This search seeks the pressure for which the mean nearest-neighbour distance of SrSnBr4 (P4/nmm) equals 2.9483 Å within 0.0020 Å. All runs are rVV10 calculations in the unnamed plane-wave code. Only the settings 0, 1, 2, 3 and 4 GPa are available for calculation.

The search starts at 3 GPa, which gives 2.9559 Å.

The last result was too high. The relevant physical fact is that pressure usually brings the atoms closer together. Accordingly, 4 GPa was chosen next. This run gave 2.9485 Å.

The deviation from 2.9483 Å is within the tolerance. In total, the search took two runs.